Tuning the volume per atom of CdSnS2 (P4mm) by pressure

Calculations with rev-vdW-DF2 in Quantum ESPRESSO 7.5 are used to determine the pressure at which CdSnS2 (P4mm) has a volume per atom of 23.2 Å³, within 0.1 Å³. Calculations are available only at 0, 0.5, 1 and 2 GPa, so the question can be answered only for these settings.

Starting at 2 GPa, the calculation returns 22.3 Å³.

It is known that pressure lowers the volume per atom. With the current value too low, the search therefore continues at 1 GPa, where the result is 23.2 Å³. With this value inside the tolerance, no further runs are needed.